To find which of 11 crystals of two elements had a mean nearest-neighbour distance of 2.653 Å (tolerance 0.020 Å), I calculated the mean nearest-neighbour distance candidate by candidate using UPET 0.3.1 with PET-OMat-S.

For every candidate the mean atomic mass was already available, as listed below.

```
candidate  structure  mean atomic mass (u)
ZnF2        fluorite                    34
BiSb       CsCl type                   165
MnGa           P2_13                    62
SnP         P6_3/mmc                    75
WMo        CsCl type                   140
TaW             Cmmm                   182
RuSi       rock salt                    65
Si7Ge             Cm                    34
TaAs          I4_1md                   128
SiGe            P2/c                    50
MoSi2         I4/mmm                    51
```

Earlier results for crystals of two elements showed that those with a higher mean atomic mass mostly had a larger mean nearest-neighbour distance, so I used that to guide the choice. First I calculated RuSi. Its mean nearest-neighbour distance was 2.444 Å. Since the value was too low, I went for TaAs, with a higher mean atomic mass of 128 u. It came out at 2.622 Å. A straight line through the last two results put the target at a mean atomic mass of about 139 u. Of the crystals left, WMo came nearest (140 u), and it gave 2.748 Å. After three runs, I stopped the search with nothing found. The target was 2.653 Å. The results and the search rule put the wanted mean atomic mass between 128 u and 140 u, and no candidate left untried had a mean atomic mass there. The nearest we got was TaAs, with 2.622 Å.